This search goes through 9 films that contain iron to find a net spin moment per atom of 0.447 μB, within 0.050 μB. One candidate is calculated at a time, using LDA in SIESTA 5.4.2.

For each candidate, the density of states near the Fermi level is already known from previous calculations. The table lists these values.

```
candidate        crystal structure                     film  DOS within 0.2 eV of the Fermi level (states/eV per atom)
MnFe2Co3(010)                    –  12 Å, Mn at the surface                                                       1.21
NaLiFe2As2(100)                  –   8 Å, Na at the surface                                                       0.63
Fe2NiRu(110)                     –   8 Å, Ni at the surface                                                       1.47
Fe2B(101)                   I4/mcm                    4.7 Å                                                       0.85
Fe3Ni5Cu2(110)                   –   9 Å, Cu at the surface                                                       0.82
Fe4Co(001)                  I4/mmm                    7.0 Å                                                       1.22
Fe2CoNi2Pt(100)                  –  12 Å, Pt at the surface                                                       1.20
AlFeRh2(110)                     –   8 Å, Fe at the surface                                                       0.74
FeRu(110)                        –   8 Å, Ru at the surface                                                       1.48
```

Earlier results for films that contain iron show that those with a higher density of states near the Fermi level mostly have a larger net spin moment per atom. This guides the choice of the next candidate.

FeRu(110) is calculated first. The result is 1.321 μB.

That is too high, so the next candidate has a lower density of states near the Fermi level: Fe2CoNi2Pt(100), with 1.20 states/eV per atom. It gives 1.208 μB.

The value lies above the target, so the next candidate needs a lower density of states near the Fermi level. Fe3Ni5Cu2(110), with 0.82 states/eV per atom, gives 1.062 μB.

Too high. The search moves to a lower density of states near the Fermi level and takes NaLiFe2As2(100) (0.63 states/eV per atom). Its result is 0.433 μB.

The result meets the target value 0.447 μB. This crystal is the one sought, found after four runs.